The aim is to identify, among 10 crystals that contain gallium, a crystal with a maximum zone-centre phonon frequency without LO shift within 20.0 cm⁻¹ of 394.0 cm⁻¹. The maximum zone-centre phonon frequency without LO shift is obtained with revPBE+D3(BJ) in CP2K 2026.2 for a single candidate at a time.

For each of the candidates, the volume per atom is already known from previous calculations and is shown below.

```
candidate,volume per atom (Å³)
AlGaIn2Se6 (P-6m2),24.2
GaCuSe2 (I-42d),21.5
LuAl2GaO6 (R3),10.0
AlGaIn2O6 (P-6m2),11.5
GaIn2Cu3Se6 (P-4m2),23.3
GaInSe2 (P-6m2),26.5
GaB3P4 (P-43m),13.1
Ga2S3 (R-3c),17.8
GaN (wurtzite),11.6
Al2GaInO6 (R3),9.9
```

Within crystals that contain gallium, earlier calculations show that a lower maximum zone-centre phonon frequency without LO shift mostly accompanies a larger volume per atom. Candidates are chosen with this in mind. The first candidate is GaIn2Cu3Se6, for which the maximum zone-centre phonon frequency without LO shift comes out as 241.2 cm⁻¹. Being too low, this result points to a crystal with a smaller volume per atom. The choice falls on Ga2S3 (17.8 Å³), which yields 388.2 cm⁻¹. This crystal is the one sought, and the search concludes after two runs.